### Biaxial strain in the (0001) plane needed for the target mean nearest-neighbour distance of WMo2Te2Se2S2 (P3m1)

Using PET-OMat-S+D3(BJ) in UPET, we search for the biaxial strain in the (0001) plane at which the mean nearest-neighbour distance of WMo2Te2Se2S2 (P3m1) equals 2.5411 Å within 0.0008 Å. Calculations can be run at -3, -2, -1 and 0 % and at no other settings.

Starting at -3 % gives 2.5362 Å. The value so far is too low. Since stretching a crystal usually moves its atoms apart, the next run used -2 %, which gave 2.5407 Å. That lies within tolerance of the target of 2.5411 Å. The search ends after two runs.